We look for the strain along [0001] under uniaxial stress that gives Ti2Si3C5 (P3m1) a mean nearest-neighbour distance of 1.929 Å, within 0.001 Å. Each run is a PET-OMat-S calculation in UPET 0.3.1. Runs were possible at a fixed set of settings only. These were -1, -0.5, 0, +0.5 and +1 %.

The search begins at 0 %, with a result of 1.932 Å. It is known that stretching a crystal usually moves its atoms apart. With the value too high, the search turns to -0.5 %. The result there is 1.928 Å. That meets the target of 1.929 Å, so the search is over.